The task was to set the biaxial strain in the (0001) plane so that WS2 (P6_3/mmc) had a density of 8.31 g/cm³, within 0.02 g/cm³. Calculations with GFN1-xTB in tblite 0.8.0 answered it. We could run the calculations at -3, -2, -1 and 0 % and at no other settings.

A first run at 0 % came out at 8.04 g/cm³. We had a value that was too low. The physics was clear: stretching a crystal usually lowers its density. So -2 % came next. Its result was 8.31 g/cm³. The target was 8.31 g/cm³, and this result fell within the tolerance. The search ended.